This section searches for the biaxial strain in the (001) plane that brings the density of Y2Sc2InN5 (I4mm) to 5.741 g/cm³, to within 0.010 g/cm³, using PBE calculations in SIESTA. Only the settings -2, -1, 0, +1 and +2 % are available for runs.

A first run is made at 0 %. It gives 5.644 g/cm³.

It is known that stretching a crystal usually lowers its density. As the value obtained so far is too low, the search moves to −1 %, and the result there is 5.700 g/cm³.

A linear estimate from the last two results places the target near −1.7 %, so the next run is at −2 %, the closest setting. It gives 5.748 g/cm³.

The target, 5.741 g/cm³, is reached within the tolerance, so the search ends.

All runs from the preceding steps appear in the table below, kept in the order in which they were made.

| strain (%) | density (g/cm³) |
|---|---|
| 0 | 5.644 |
| −1 | 5.700 |
| −2 | 5.748 |